The share of Cd replaced by Mg that brings ZnCdO2 (P3m1) to the wanted density

The question is at which share of Cd replaced by Mg the density of ZnCdO2 (P3m1) reaches 6.136 g/cm³, within 0.100 g/cm³. I answer it with AM05 calculations in VASP. Keep in mind that the setup allows 0, 33.3, 66.7 and 100 % and nothing else.

The first run, at 33.3 %, gives 5.635 g/cm³. That falls short of the target, but one run alone does not show which way to go. At 100 % I get 4.237 g/cm³. The linear estimate from the last two runs puts the target at about 9 %. At 0 %, the closest setting I can use, the value is 6.204 g/cm³. At 0 % I get 6.204 g/cm³, which is within range of 6.136 g/cm³. That takes three runs.